Finding the biaxial strain in the (0001) plane that gives MoSe2 (P6_3/mmc) the wanted mean nearest-neighbour distance

Which biaxial strain in the (0001) plane gives MoSe2 (P6_3/mmc) a mean nearest-neighbour distance of 2.520 Å, within 0.001 Å? Calculations with PET-OMat-S+D3(BJ) in UPET settle this. We can run the calculations only at -3, -2, -1 and 0 %.

At 0 %, the first calculation yields 2.526 Å.

So far the result is too high. We know that stretching a crystal usually moves its atoms apart, so the next run uses -1 % and gives 2.520 Å.

The result falls within the tolerance, and we stop after two runs.